Finding the thickness of a film with (11-20) faces that gives Ti (P6/mmm) the wanted mean nearest-neighbour distance

We want the thickness of a film with (11-20) faces that brings the mean nearest-neighbour distance of Ti (P6/mmm) to 2.635 Å, allowing 0.002 Å either way. Calculations with PET-OMat-S in UPET settle this. We can only run the calculation at 4.5, 6.8, 9 and 11.3 Å.

Our first run is at 11.3 Å and gives 2.669 Å. A first run at the outermost setting gave a value that was too high. The only way to go from there is toward the other end, so we tried 9 Å next and got 2.668 Å. The last step helped but did not go far enough, so we move on to 6.8 Å. The result there is 2.657 Å. The last step went the right way but not far enough, so we go further, to 4.5 Å. That gives 2.636 Å. That is within the tolerance, so the search stops here.